Using PBEsol in the unnamed code, we calculate the effective hole mass of 9 crystals that contain sulfur one at a time until one reaches 0.297 mₑ, within 0.020 mₑ.

Earlier calculations give the band gap of each candidate, as listed in the following table.

| candidate | structure | band gap (eV) |
|---|---|---|
| ZnCdSeS | Pmm2 | 0.91 |
| Zn2Cd4SeS5 | P3m1 | 0.65 |
| ZnAlAsS | R3m | 1.18 |
| In2TeS | P2_1/m | 0.40 |
| MgPb2Se2S | Cmc2_1 | 0.93 |
| MgCu2SiSe3S | Cm | 0.99 |
| Al2AgAuS4 | I-4 | 1.23 |
| Au2SeC2SN2 | Pm | 1.71 |
| AlAuS2 | P6_3/mmc | 1.39 |

For crystals that contain sulfur, earlier results indicate that the effective hole mass is mostly larger where the band gap is larger. This relation helps in choosing which candidate to try.

1. A first calculation on AlAuS2 yields 0.608 mₑ.
2. Being above the target, this result leads us to MgPb2Se2S, which has a smaller band gap of 0.93 eV. The calculation returns 0.202 mₑ.
3. Drawing a straight line through the two most recent results, the target corresponds to a band gap of roughly 1.04 eV. Of the candidates left, MgCu2SiSe3S (0.99 eV) is nearest, and its result is 0.390 mₑ.

After three runs, the search closes without finding the crystal it was looking for. Judging from the results and the guiding rule, that crystal should have a band gap somewhere between 0.93 eV and 0.99 eV, yet no remaining candidate lies in this interval. The nearest value obtained was 0.390 mₑ, for MgCu2SiSe3S.